Which of the films with (11-20) faces has the wanted ionisation energy?

The goal is an ionisation energy of 6.2 eV, within 0.1 eV. The candidates are 9 films with (11-20) faces. We calculate them one after the other with r2SCAN, using the unnamed code. For each candidate, the band gap is known from earlier work. Here are the values.

| candidate | crystal structure | film | band gap (eV) |
|---|---|---|---|
| Al2InN3(11-20) | P3m1 | 9.8 Å | 1.51 |
| LaAlO3(11-20) | R-3c | 8.0 Å | 4.31 |
| Zn2Cd2SeS3(11-20) | R3m | 8.0 Å | 2.24 |
| SnPbTeS(11-20) | R3m | 6.6 Å | 0.57 |
| ZnInAsSe(11-20) | R3m | 4.2 Å | 2.25 |
| MgZn4SeS4(11-20) | R3m | 5.8 Å | 2.96 |
| LiTaO3(11-20) | R3c | 5.1 Å | 4.44 |
| Li5NCl2(11-20) | R-3m | 3.6 Å | 1.46 |
| GaBiTeO6(11-20) | P312 | 5.2 Å | 2.71 |

Which candidate comes next? For films with (11-20) faces, earlier results help. A larger band gap there mostly means a higher ionisation energy.

For LiTaO3(11-20), the first candidate, the ionisation energy is 6.6 eV. The result is too high, so we go to a smaller band gap. The next candidate is LaAlO3(11-20) (band gap 4.31 eV). We get 6.4 eV. The value is above the target. So the next crystal should have a smaller band gap. MgZn4SeS4(11-20) has 2.96 eV, and it gives 6.2 eV. The search ends here, after three runs. This is the crystal we looked for.